Calculations with PBEsol in the unnamed plane-wave code are used to determine the strain along [010] under uniaxial stress at which HfTa3O8 (Pmmm) reaches a density of 9.95 g/cm³, allowing a deviation of 0.01 g/cm³. Calculations are available only at -4.5, -3, -1.5 and 0 %, so the answer can be given only in terms of these settings.

The first run, at 0 %, gives 9.88 g/cm³. The value obtained so far is too low, and since stretching a crystal usually lowers its density, the next run was placed at -3 %, which gave 10.02 g/cm³.

Drawing a straight line through the two most recent runs places the target at roughly -1.5 %, so the next run is made at the nearest available setting, -1.5 %, and gives 9.95 g/cm³. This falls within the tolerance around the target of 9.95 g/cm³, so the search closes after three runs.

The table below summarises these runs, each listed in its place in the sequence of the work.

```json
[
  {"strain (%)": 0, "density (g/cm³)": 9.88},
  {"strain (%)": -3, "density (g/cm³)": 10.02},
  {"strain (%)": -1.5, "density (g/cm³)": 9.95}
]
```